### AlGaIn2O6 (P-6m2): matching a target minimum direct gap by varying the biaxial strain in the (11-20) plane

The question was at which biaxial strain in the (11-20) plane the minimum direct gap of AlGaIn2O6 (P-6m2) reached 2.34 eV, within 0.02 eV. We answered it with LDA calculations in CP2K 2026.2. The answer had to come from runs at -2, -1, 0, +1 and +2 %. Those were the only settings allowed.

At 0 %, the first run gave 2.19 eV.
This was too low. With one run only, the direction was unknown. A run at -1 % gave 2.27 eV.
A linear estimate put the target at about -1.9 %. The next run used -2 %, the nearest setting. Result: 2.35 eV.
That met the tolerance. The search was over after three runs.